The search concerns 10 crystals of space group Pbam that contain oxygen, of which one with a volume per atom of 15.0 Å³ (within 0.2 Å³) is wanted. Each volume per atom is calculated separately with SevenNet-l3i5 in SevenNet.

Known values of the mean atomic mass are given for all candidates in the following table.

\begin{tabular}{lr}
\hline
candidate & mean atomic mass (u) \\
\hline
HfCd2O4 & 66.8 \\
Cd2SiO4 & 45.3 \\
Sr2ZrO4 & 47.2 \\
Zn2SnO4 & 44.8 \\
BaTa2O6 & 66.1 \\
Zn2SiO4 & 31.8 \\
Mg2SiO4 & 20.1 \\
Ta2O5 & 63.1 \\
Cd2SnO4 & 58.2 \\
TiCd2O4 & 48.1 \\
\hline
\end{tabular}

Earlier results for crystals of space group Pbam that contain oxygen show that a higher mean atomic mass mostly goes with a larger volume per atom. This is used to guide the choice. As the first candidate, TiCd2O4 is calculated, and its volume per atom comes out as 12.4 Å³. This is too low, so a crystal with a higher mean atomic mass is taken next: Ta2O5, with 63.1 u. It gives 18.1 Å³. With a straight line through the last two results, the target is placed at a mean atomic mass of about 54.9 u. Of the candidates left, Cd2SnO4 is nearest, at 58.2 u, and the result is 13.3 Å³. The search was stopped after three runs. A mean atomic mass between 58.2 u and 63.1 u is indicated for the wanted crystal, but none of the remaining candidates lies in that interval. The nearest value, 13.3 Å³, was found for Cd2SnO4.